Using HSE06@PBE in GPAW, we look for the thickness of a film with (10-10) faces that brings the minimum direct gap of ZnTe (wurtzite) to 2.628 eV, within 0.030 eV. Before these calculations, the structures had been relaxed with another method, PBEsol. The runs can only be made at the following settings: 3.7, 7.4, 11.1 and 14.8 Å.

At 3.7 Å, the first run gives a value of 3.056 eV. The first run was made at an extreme setting, and the result was above the target. This leaves settings on one side only. We therefore try 7.4 Å next and obtain 2.629 eV. This is within the tolerance, so the search ends after two runs.